This search covers 8 crystals of space group Pm. The target mean nearest-neighbour distance is 2.7450 Å, with a tolerance of 0.0200 Å. One candidate at a time is calculated with PBEsol, using VASP 6.6.1.

The mean atomic mass of all candidates is already available. It is listed below.

```
candidate      mean atomic mass (u)
Cd4TeSe2S                      95.9
Si8GeSnC6                      30.5
Al2Ga2AsPN2                    40.9
NbW2Mo                        139.1
Sc2AlGa4InAs8                  69.4
ZrTi6PtSi8                     49.9
Ga5In3P8                       58.8
K8Si3SnO12                     29.5
```

Among crystals of space group Pm, a higher mean atomic mass mostly goes with a larger mean nearest-neighbour distance. Earlier results show this. We use it to choose the next candidate.

The first candidate is Sc2AlGa4InAs8. Its mean nearest-neighbour distance comes out at 2.4854 Å. This is below the target. A higher mean atomic mass should help. Cd4TeSe2S has a mean atomic mass of 95.9 u, and its result is 2.6042 Å. By a straight line through the last two results, the target lies near a mean atomic mass of 127.3 u. We take NbW2Mo, whose mean atomic mass of 139.1 u is closest among those left. It gives 2.7391 Å. This crystal meets the target within the tolerance. No further candidates are needed.